The candidates are 11 crystals of four elements. The goal is a mean nearest-neighbour distance of 2.08 Å, within 0.03 Å. Each candidate is calculated separately with PET-MAD-S 1.6 in UPET.

The search uses the known mean atomic mass of each candidate, given below.

```
candidate          mean atomic mass (u)
Ga2In2As3N (Pm)                   75.98
ScGaInN3 (C2/c)                   45.25
AlGaPN (P3m1)                     35.42
In4SbAs2P (R3m)                   95.23
MgZr4GeC2 (P-6m2)                 60.73
Al6Sb3As2P (Pm)                   59.00
TaVMoSi6 (P2)                     55.15
Ba2SrPbO (P4/mmm)                117.10
ScAl2InN4 (I-4)                   33.72
Na2ZnHgH6 (Fm-3m)                 31.80
TiRe3Te4S4 (R3m)                 103.76
```

Earlier results cover crystals of four elements. They show that a higher mean atomic mass mostly comes with a larger mean nearest-neighbour distance. The workflow uses this to pick candidates. The first calculation is for TaVMoSi6. The mean nearest-neighbour distance is 2.50 Å. The value is too high. Na2ZnHgH6 is calculated next, because its mean atomic mass of 31.80 u is lower. The result is 1.99 Å. From the two latest results, a linear estimate puts the target at a mean atomic mass of 35.92 u. The next candidate is AlGaPN, whose mean atomic mass is 35.42 u. The calculation gives 2.06 Å. The target of 2.08 Å is met by this crystal. The search stops after three runs.